### The density of GaSb (zinc blende) as a function of share of Ga replaced by Al

This section reports on a search for the share of Ga replaced by Al at which GaSb (zinc blende) attains a density of 4.5 g/cm³, with a tolerance of 0.1 g/cm³. All runs use revPBE in SIESTA 5.4.2. It should be noted that results can be obtained only at 0, 25, 50, 75 and 100 %.

The initial run was made at 75 % and produced 4.3 g/cm³. The value falls short of the target, but from one run it cannot be told which way to go. A second calculation at 50 % was carried out for this reason and yielded 4.5 g/cm³. The search is therefore complete, having required two runs in total.